### Maximum atomic spin moment of CrFe3Co2O8 (R-3m) as a function of biaxial strain in the (0001) plane

The aim is to establish the biaxial strain in the (0001) plane for which the maximum atomic spin moment of CrFe3Co2O8 (R-3m) lies within 0.007 μB of 3.309 μB. To this end, runs at several settings were made with PBE in Quantum ESPRESSO. The available settings are restricted to -1.5, -0.75, 0, +0.75 and +1.5 %, and no intermediate values can be computed.

The first run, at 0 %, gives 3.345 μB.

The result lies above the target. To establish which way to move, a second run is made at −1.5 %, yielding 3.274 μB.

On a linear estimate from the preceding two runs, the target should be met near −0.76 %. The next run is at −0.75 %, the nearest setting available, and gives 3.311 μB.

It agrees with the target of 3.309 μB within the tolerance, which concludes the search.

A complete list of the runs, arranged in the order in which they were made, is given below.

| strain (%) | max. spin moment of an atom (μB) |
|---|---|
| 0 | 3.345 |
| −1.5 | 3.274 |
| −0.75 | 3.311 |